The question in this part is which of 10 crystals of space group Pc has a band gap of 2.5 eV, within 0.2 eV, where the band gap is calculated for one candidate at a time with HSE06@PBE in GPAW 26.7.0. The crystal structures used here had already been relaxed with r2SCAN before these calculations were carried out.

Each candidate is listed below together with its mean atomic mass, which was known in advance.

```
candidate  mean atomic mass (u)
Na2ZnSiO4                    25
ZnAg2SiS4                    55
LuTaO4                       70
Li2AlGaO4                    22
ZnCd2WN4                     66
Li2MgSnS4                    36
AlIn3N4                      53
ZnCd2HgS4                    77
Ag4TeSe                     106
ZnAg2SiO4                    47
```

Previous results for crystals of space group Pc reveal a tendency for a higher mean atomic mass to accompany a smaller band gap, and the candidates were chosen with this in mind.

The search begins with Li2AlGaO4, for which the calculation gives 6.0 eV.

Since the result is too high, I chose a crystal with a higher mean atomic mass next, namely ZnCd2WN4 (66 u), and it gives 2.5 eV.

As this falls within the allowed deviation from 2.5 eV, this crystal is the one that was sought, and the search stopped here.